To find the biaxial strain in its plane at which Sn2TeSe2S (single layer) attains a mean nearest-neighbour distance of 2.717 Å, within 0.001 Å, we performed a series of PBE calculations with VASP. Since runs are possible only at -0.75, 0, +0.75 and +1.5 %, the answer is restricted to these values.

Starting at 0 %, we obtain 2.726 Å.

It is known that stretching a crystal usually moves its atoms apart. As the current result was too high, this pointed to -0.75 % as the next setting, and the run there gave 2.717 Å.

This is close enough to the target of 2.717 Å to fall within the tolerance, which ended the search.